The target is a distance to the site's neighbours of 2.429 Å (within 0.002 Å) for Zr2HfTi3N6 (Cm). Calculations with r2SCAN in the unnamed code locate the required share of N replaced by S. The accessible settings are limited to 0, 4.17, 8.33 and 16.67 %.

We start at 0 % and obtain 2.207 Å.

With the first run at an extreme setting falling short of the target, the search continues only toward the remaining side. At 4.17 %, the value is 2.424 Å.

Still short of the target after a step in the right direction, the search continues at 8.33 %, yielding 2.428 Å.

This lies within the tolerance of the target, so the search ends after three runs.